The task: find, among 12 crystals of space group Pm, a crystal whose density is 4.23 g/cm³, within 0.10 g/cm³. Each candidate gets its own PBEsol calculation in the unnamed code. For each candidate, the table gives the known mean atomic mass.

| candidate | mean atomic mass (u) |
|---|---|
| Ga6Sb2AsP3 | 69.14 |
| CoNiCuAgSn4 | 95.49 |
| Bi4IBr3O4 | 105.54 |
| Zn4Te3Se | 90.41 |
| Si2GeN4 | 26.40 |
| BaCaTi2O6 | 36.91 |
| Nb3Al3N8 | 33.69 |
| Al2Ga4P3N3 | 38.98 |
| HfVN2F2 | 49.24 |
| Si3GeSn2Sb8 | 97.74 |
| Al8FeRuOs2 | 62.77 |
| Ti3CoNi4Si4 | 45.80 |

The choice follows a trend seen in earlier results for crystals of space group Pm. Those with a higher mean atomic mass mostly have a higher density.

1. For Ti3CoNi4Si4, our first candidate, the density is 6.18 g/cm³.
2. Too high. A lower mean atomic mass should help, so we try Si2GeN4 (26.40 u) and get 3.96 g/cm³.
3. The last two results, on a straight line, place the target at a mean atomic mass near 28.76 u. Nb3Al3N8 lies closest with 33.69 u and gives 4.22 g/cm³.

That value matches the target, 4.23 g/cm³, and the search ends after three runs.